Finding the biaxial strain in the (001) plane that gives HfVO4 (Pc) a chosen in-plane stress

Which biaxial strain in the (001) plane gives HfVO4 (Pc) an in-plane stress of 7.4 GPa, within 0.7 GPa? We find out by calculation with PBEsol in Quantum ESPRESSO. Runs are available only at -2, -1, +1 and +2 %.

The search starts at -2 %, which gives -7.7 GPa. So far the value is too low. We know that more stretching needs more tensile stress. The search therefore moves to +1 %. The result is 3.6 GPa. The last two runs define a straight line. That line hits the target at roughly +2.0 %. The run at +2 %, the nearest setting, gives 7.0 GPa. The result is close enough to 7.4 GPa. The search is complete after three runs.